Finding the share of Si replaced by Sn that gives Si2GeN4 (Pm) a chosen band gap

The question is which share of Si replaced by Sn brings the band gap of Si2GeN4 (Pm) to 2.6 eV, within 0.2 eV. Calculations with PBE in CP2K answer it. The structures were relaxed beforehand with PBEsol. Runs are possible only at 0, 25, 50, 75 and 100 %.

At 75 %, the first result is 1.2 eV.

The result lies below the target. With one point, the trend is unknown. The next run, at 50 %, gives 1.9 eV.

Fitting a straight line to the last two points puts the target at about 25 %. The run at 25 %, the nearest option, gives 2.6 eV.

The value falls inside the tolerance. The search took three runs in all.